Our target is a band gap of 1.59 eV for AlAs (zinc blende), with a tolerance of 0.02 eV. The quantity to vary is the strain along [110] under uniaxial stress. Calculations are done with r2SCAN in VASP. Runs are possible only at the settings -3.6, -2.4, -1.2 and 0 %.

We begin at −1.2 %. The result is 1.70 eV.

The value exceeds the target. We do not yet know the direction of change, so a second run is made at −2.4 %. The result is 1.59 eV.

The tolerance is met. The search took two runs.